### Screening of crystals that contain gallium for a chosen value of the band gap

Which of 10 crystals that contain gallium reaches a band gap of 0.45 eV within 0.06 eV? I address this with sX-LDA calculations in VASP 6.6.1, one candidate after another. The structures used here had been relaxed beforehand with r2SCAN, a different method.

The mean atomic mass is already known for every candidate and is listed below.

| candidate | mean atomic mass (u) |
|---|---|
| Ga2Se3 (Cc) | 75.3 |
| VGa3O7 (R3m) | 33.8 |
| GaAlP2 (R3m) | 39.7 |
| GaSb (zinc blende) | 95.7 |
| AlGa2In2Sb5 (I-4m2) | 100.5 |
| AlGa2In2As5 (R3m) | 77.1 |
| AlGa2In2As5 (I-4m2) | 77.1 |
| TiGaN2 (P4/mmm) | 36.4 |
| GaAlP2 (P-4m2) | 39.7 |
| GaN (rock salt) | 41.9 |

Among crystals that contain gallium, a higher mean atomic mass has mostly gone with a smaller band gap in earlier results, and I rely on this to choose among the candidates. For the first candidate, VGa3O7, the calculation gives 4.99 eV. Since the value is too high, the next candidate should have a higher mean atomic mass. I take AlGa2In2Sb5 (100.5 u), which yields 0.33 eV. A straight line through the last two results puts the target at a mean atomic mass of about 98.8 u. Of the remaining candidates, GaSb (95.7 u) comes closest and gives 0.41 eV. The value agrees with 0.45 eV within the tolerance, so this crystal is the answer to the search.